The biaxial strain in the (0001) plane that gives P (R-3m) a chosen volume per atom

The task is to find a biaxial strain in the (0001) plane for P (R-3m). At that biaxial strain in the (0001) plane, the volume per atom should be 15.00 Å³, within 0.03 Å³. Calculations with r2SCAN+D3(BJ) in VASP answer this. The settings at which a calculation may be performed are restricted to -3, -2, -1 and 0 %.

Start at −3 %. The result is 14.92 Å³.

So far the result was too low. It is known that stretching a crystal usually gives it more volume. That pointed to −2 % as the next setting. The run gave 15.05 Å³. No setting meets the target of 15.00 Å³. The target lies between the results for −3 % and −2 %. These two settings are neighbours. Neither result is within the tolerance. The closest is −2 %, at 15.05 Å³. A straight line between the two results reaches 15.00 Å³ at about −2.4 %.